This section looks at the volume per atom of CuAuSn8 (C222). We look for the strain along [100] under uniaxial stress where it equals 23.98 Å³, within 0.01 Å³. All runs use PBEsol in VASP 6.6.1. Only the following settings are possible for the runs: -2, -1, 0, +1 and +2 %.

We start at 0 %. The result is 24.09 Å³. It is known that stretching a crystal usually gives it more volume. The current value is too high, so the next setting was -2 %. This run gave 23.98 Å³. That is close enough to the target of 23.98 Å³. The search stops here.